## Selecting one of the crystals of two elements by its elastic constant C11

Target: an elastic constant C11 of 336 GPa, within 10 GPa. Candidates: 10 crystals of two elements. Each is calculated with PET-OMAD-S in UPET, one at a time.

The table below lists the mean nearest-neighbour distance of each candidate from earlier calculations.

```
candidate  structure  mean nearest-neighbour distance (Å)
CdO        NiAs type                               2.3660
SiC7            P3m1                               1.5749
Si7Sn          P-43m                               2.3932
BaZn            R-3m                               3.4607
Si3Sb4        P6_3/m                               2.6257
NaBr       rock salt                               2.9668
Al3Ag         I4/mmm                               2.8502
YAg2          I4/mmm                               2.9784
ScZn       CsCl type                               2.8578
Mg3P2          P-3m1                               2.5774
```

Earlier data on crystals of two elements show a trend. A larger mean nearest-neighbour distance mostly comes with a lower elastic constant C11.

The first candidate is Mg3P2. Its elastic constant C11 comes out at 113 GPa. This is too low. A crystal with a smaller mean nearest-neighbour distance is next: CdO, with 2.3660 Å. It gives 177 GPa. The value is below the target, so we pick a smaller mean nearest-neighbour distance. SiC7 has 1.5749 Å and gives 772 GPa. The search stopped after three runs. According to the results and the search rule, the wanted mean nearest-neighbour distance lies between 1.5749 Å and 2.3660 Å. No untried candidate has a mean nearest-neighbour distance in this range. The closest result was 177 GPa, for CdO.